The question here: at what biaxial strain in its plane does the ionisation energy of BiSb3Te6 (single layer) reach 4.82 eV, within 0.01 eV? We answer it with RPBE+D3 calculations in GPAW. Before these calculations, the crystal structures were relaxed with a different method, PBE. Keep in mind that the runs are limited to 0, +1, +2 and +3 %.

We start at +1 % and get 4.88 eV. This lies above the target. To see which way the value moves, we run at 0 % as well and get 4.82 eV. This is within the tolerance, and no further runs are needed.